A target elastic constant C11 among crystals of space group R3m

Of 13 crystals of space group R3m, one is sought whose elastic constant C11 is 134 GPa, within 10 GPa. Runs use PBEsol in Quantum ESPRESSO 7.5, one candidate after another. The table lists the mean nearest-neighbour distance for each candidate, taken from earlier calculations.

| candidate | mean nearest-neighbour distance (Å) |
|---|---|
| AlHgAsSe | 2.46 |
| Sc2AlInN4 | 2.18 |
| GaTlAsP | 2.44 |
| Tl3SbSe3 | 2.82 |
| MgCdS2 | 2.47 |
| SrPH | 1.86 |
| AlInAs2 | 2.50 |
| MgCdTe2 | 2.80 |
| B2SbP | 2.03 |
| MgCdO2 | 2.02 |
| ScAl2InN4 | 2.13 |
| MgScGaO4 | 1.97 |
| MgCdSe2 | 2.59 |

For crystals of space group R3m, earlier results link a larger mean nearest-neighbour distance with a lower elastic constant C11 in most cases. That trend steers the choice of candidate. The first candidate is Sc2AlInN4, with an elastic constant C11 of 412 GPa. Since the value is too high, MgCdTe2 is chosen for its larger mean nearest-neighbour distance of 2.80 Å. Its result is 60 GPa. On a linear estimate the target needs a mean nearest-neighbour distance of about 2.67 Å. Among the remaining candidates, MgCdSe2 is closest at 2.59 Å. Its result is 75 GPa. Since the value is too low, AlHgAsSe is chosen for its smaller mean nearest-neighbour distance of 2.46 Å. Its result is 95 GPa. That is too low, so next comes a crystal with a smaller mean nearest-neighbour distance: GaTlAsP, at 2.44 Å. It gives 109 GPa. The search has come to an end with no match for 134 GPa. Judging by the results and the rule behind the search, the mean nearest-neighbour distance ought to be between 2.18 Å and 2.44 Å. None of the untried candidates sits in that band. Of those tried, GaTlAsP was nearest, with 109 GPa.